The question for this entry: at which pressure does the exciton binding energy of PF3 (P6_3) reach 2.095 eV, within 0.030 eV? We answer it with HSE06+BSE calculations in VASP 6.6.1. We did not relax the structures again here. They come from an earlier relaxation with rev-vdW-DF2. Calculations can be done at 0, 1, 2, 3 and 4 GPa, and at no other setting.

We start at 0 GPa and get 2.777 eV. Because the first run already used an extreme setting and its value was too high, the search can only move in one direction. We tried 1 GPa next, which gives 2.428 eV.

A linear estimate from the last two runs points to about 2.0 GPa. We run at the closest available setting, 2 GPa, and get 2.240 eV. Drawing a straight line through the last two points puts the target near 2.8 GPa. So we go to 3 GPa, which gives 2.100 eV. The result lies within the tolerance, and we stop the search at this point.